# Identifying a crystal with a prescribed formation energy among crystals that contain zirconium

Which of 12 crystals that contain zirconium has a formation energy of −0.60 eV/atom, within a tolerance of 0.04 eV/atom? To answer this, the formation energy of individual candidates is calculated in turn with rVV10 in VASP 6.6.1. For all candidates, the mean atomic mass is known in advance and is given below.

```json
[
  {"candidate": "ZrHfN2", "structure": "R3m", "mean atomic mass (u)": 74.43},
  {"candidate": "ZrPbCl6", "structure": "Pmma", "mean atomic mass (u)": 63.89},
  {"candidate": "ZrSn3Te8", "structure": "P-3m1", "mean atomic mass (u)": 122.35},
  {"candidate": "ZrHfSe6", "structure": "P-1", "mean atomic mass (u)": 92.94},
  {"candidate": "ZrMoSe4", "structure": "P2/m", "mean atomic mass (u)": 83.84},
  {"candidate": "Zr3TiSe3S5", "structure": "P3m1", "mean atomic mass (u)": 59.90},
  {"candidate": "ZrVMo2Se8", "structure": "P-3m1", "mean atomic mass (u)": 80.49},
  {"candidate": "ZrSn3Se8", "structure": "P-3m1", "mean atomic mass (u)": 89.93},
  {"candidate": "Zr2TaNbN4", "structure": "Pmm2", "mean atomic mass (u)": 64.04},
  {"candidate": "ZrSn3S8", "structure": "P-3m1", "mean atomic mass (u)": 58.65},
  {"candidate": "ZrTe2", "structure": "Pa-3", "mean atomic mass (u)": 115.47},
  {"candidate": "Zr2MoSnS8", "structure": "P2/m", "mean atomic mass (u)": 54.47}
]
```

For crystals that contain zirconium, previous results suggest that the mean atomic mass and the formation energy tend to rise together: those with a higher mean atomic mass mostly have a higher formation energy. This serves as a guide in the present search.

The first candidate is Zr3TiSe3S5, with a formation energy of −1.47 eV/atom. Since the result falls short of the target, the next candidate is chosen with a higher mean atomic mass. This is ZrTe2, with a mean atomic mass of 115.47 u, and its calculation yields −0.57 eV/atom. With this result, the crystal sought has been found, the target of −0.60 eV/atom having been met after two runs.